Among 11 crystals of space group P-3m1, one with a mean nearest-neighbour distance of 2.14 Å to within 0.03 Å is sought. Candidates are calculated one after another, using HSE06 in the unnamed plane-wave code. The mean atomic mass of each candidate is already known and is listed below.

```
candidate     mean atomic mass (u)
BaMg2As2                      67.2
Cr6GeSn                       62.9
SrPbO2                        81.7
Ti3AsO2                       41.8
Y3Mg2Zn                       63.5
Lu3Sb2S                      133.4
Ba2SrCaNb2O9                  48.8
In3Ir2                       145.8
MgCdTe2                       98.0
Ba3Zr2PbO9                    63.0
Ba3HfTi2O9                    55.3
```

Among crystals of space group P-3m1, a higher mean atomic mass has in earlier results mostly gone with a larger mean nearest-neighbour distance, and the choice is made accordingly. The search begins with Lu3Sb2S, which gives 2.90 Å. As the result lies above the target, Ba3Zr2PbO9 is chosen next for its lower mean atomic mass of 63.0 u. It yields 2.27 Å. A straight line through the last two results places the target at a mean atomic mass of about 48.5 u. Of the remaining candidates, Ba2SrCaNb2O9 comes closest, at 48.8 u, and gives 2.14 Å. The value is within the tolerance of the target, so this is the crystal that was looked for, and three runs were needed.